### Which of the crystals of space group Cm has the wanted volume per atom

Among 10 crystals of space group Cm, I searched for one with a volume per atom of 27.774 Å³, to within 0.600 Å³, calculating candidates one by one with LDA in CP2K. The mean atomic mass is already known for every candidate and is listed below.

```
candidate     mean atomic mass (u)
MnZnSe2                       69.6
Si3Ge6Sn2Pb                   80.4
MnZnS2                        46.1
GaAlN2                        31.2
Zn2GaIn3O8                    48.1
Bi2TeSe2                     140.7
Al4Ga2Sb3As3                  69.8
MnZnTe2                       93.9
CaMg3Se4                      53.6
Al5InP3N3                     32.1
```

I rely on a trend seen in earlier results for crystals of space group Cm: those with a higher mean atomic mass mostly have a larger volume per atom.

The first run, on Al5InP3N3, gives 15.206 Å³. That is too low, so I take a crystal with a higher mean atomic mass: Si3Ge6Sn2Pb, with 80.4 u. It gives 23.942 Å³. Going by a straight line through the last two results, the target lies near a mean atomic mass of 101.6 u. The closest remaining candidate is MnZnTe2, at 93.9 u, which gives 28.019 Å³. The result is close enough to 27.774 Å³, which makes this the crystal I was after.